**Which of the crystals of space group P4/mmm that contain tungsten has the wanted density**

I want to find which of 13 crystals of space group P4/mmm that contain tungsten has a density of 5.258 g/cm³, within 0.400 g/cm³. I calculate the density one candidate at a time with r2SCAN in VASP 6.6.1.

The mean atomic mass is already known for every candidate and is listed below.

| candidate | mean atomic mass (u) |
|---|---|
| HfWN2 | 97.59 |
| Ti2PtW | 118.66 |
| TaWC2 | 97.20 |
| ReWO6 | 58.26 |
| Co2RhW | 101.15 |
| WTeO6 | 50.93 |
| WSO2 | 61.97 |
| RbWAs2F | 87.63 |
| TiAl6W | 49.20 |
| VWC2 | 64.70 |
| PtW2Ge5 | 115.74 |
| NiW | 121.27 |
| W2TeO9 | 53.27 |

Earlier results for crystals of space group P4/mmm that contain tungsten show that those with a higher mean atomic mass mostly have a higher density. I use this to guide the choice. The first run, on RbWAs2F, gives 6.736 g/cm³. To bring the value down I go to a lower mean atomic mass: VWC2 at 64.70 u gives 11.001 g/cm³. With VWC2 the value went the wrong way, contrary to the rule of thumb. The mean atomic mass alone does not decide it, and I go on. To bring the value down I go to a lower mean atomic mass: TiAl6W at 49.20 u gives 5.406 g/cm³. I stop at TiAl6W, which gives 5.406 g/cm³, close enough to 5.258 g/cm³. I needed three runs.